A crystal with an ionisation energy of 6.19 eV within 0.20 eV is sought among 13 films with (100) faces that contain oxygen. The calculations, performed one candidate at a time, employ PBE in GPAW 26.7.0. The following table gives the mean nearest-neighbour distance of the candidates, taken from previous calculations.

```
candidate	crystal structure	film	mean nearest-neighbour distance (Å)
Na2HgO2(100)	I4/mmm	5.2 Å	2.07
ZrGeO4(100)	I-4m2	5.8 Å	1.88
GeSnO4(100)	P-42_1m	7.0 Å	1.91
SiGeO4(100)	P2_1	8.8 Å	1.65
KClO3(100)	Pnma	20.7 Å	1.79
ZrO2(100)	P4_2/nmc	9.1 Å	2.06
TeO3(100)	Pnma	5.3 Å	1.87
CaLaAlO4(100)	I4mm	7.5 Å	2.03
Zr3Sn2O10(100)	–	9 Å, Sn at the surface	2.08
NaAuO2(100)	C2/m	8.9 Å	2.14
Na6PbO5(100)	I4mm	11.7 Å	2.22
CO2(100)	P4_12_12	6.1 Å	1.29
HfO2(100)	P4_2/nmc	3.6 Å	2.00
```

As earlier results for films with (100) faces that contain oxygen show, candidates whose mean nearest-neighbour distance is larger usually have an ionisation energy that is lower. The search is steered by this trend.

The search starts with GeSnO4(100), which gives 8.02 eV. This result is too high, so a crystal with a larger mean nearest-neighbour distance is chosen next: NaAuO2(100), with a mean nearest-neighbour distance of 2.14 Å. It gives 5.51 eV. The linear estimate based on the preceding two results gives a mean nearest-neighbour distance of roughly 2.08 Å. We therefore calculate Zr3Sn2O10(100) (2.08 Å), the closest remaining candidate, and obtain 5.75 eV. Drawing a straight line through the last two points, the target corresponds to a mean nearest-neighbour distance near 1.97 Å. Of those left, HfO2(100) is closest at 2.00 Å, and its result is 6.14 eV. This identifies the crystal sought, and no further candidates need to be examined.